## On the biaxial strain in the (0001) plane needed for a given density in GaInSb2 (R3m)

At which biaxial strain in the (0001) plane does the density of GaInSb2 (R3m) reach 5.62 g/cm³, within 0.01 g/cm³? Calculations with PBE+D3(BJ) in CP2K answer this. Runs could be performed at -2.4, -1.6, -0.8 and 0 % and at no other settings.

At 0 %, the first run yields 5.50 g/cm³. The value so far was too low. Since stretching a crystal usually lowers its density, the next run moved to −1.6 %, which gave 5.62 g/cm³. With 5.62 g/cm³ at −1.6 %, the search ends after two runs.